# Biaxial strain in the (001) plane that gives YGaH2O4 (Pm) the wanted band gap

The workflow varies the biaxial strain in the (001) plane for YGaH2O4 (Pm). It stops when the calculated band gap is within 0.01 eV of 3.15 eV. All runs use PBEsol in GPAW. Structure relaxation was done in a separate step with PBE. The available settings are limited to -3, -2, -1 and 0 %.

The first run is at 0 %. It gives 3.04 eV. With -1 %, the second run gives 3.10 eV. It is chosen because the first run, made at the end of the range, gave a value that is too low. Only one side of the range was left to search. A straight line through the last two runs reaches the target at about -1.8 %. The nearest available setting is -2 %. The run at -2 % gives 3.15 eV. The target of 3.15 eV is met at -2 %, with 3.15 eV.